A wanted Young's modulus among crystals of space group R-3

Here, 12 crystals of space group R-3 are candidates. One of them should have a Young's modulus of 328.9 GPa, within 10.0 GPa. The candidates are calculated one by one with r2SCAN, using the unnamed code. The formation energy of each candidate is known from earlier calculations. The values are listed below.

```
candidate,formation energy (eV/atom)
AlCuC2O6,-1.711
Al3InO6,-2.805
Al3GaO6,-2.912
PdSnH6,0.214
ZnGeO3,-1.755
Li2NbSbO6,-2.304
La2ScAlO6,-3.711
MgSnO3,-2.309
MgSiO3,-2.959
La2MnCdO6,-2.780
MnNiF6,-2.534
Pd3PtSe8,-0.266
```

It has been found for crystals of space group R-3 that, where the formation energy is higher, the Young's modulus is mostly lower. This guides the search. The search begins with La2MnCdO6. It gives 115.7 GPa. This is too low. So a crystal with a lower formation energy is taken next: MgSiO3, with -2.959 eV/atom. It gives 332.9 GPa. This crystal is accordingly the one looked for, and no further crystals are examined.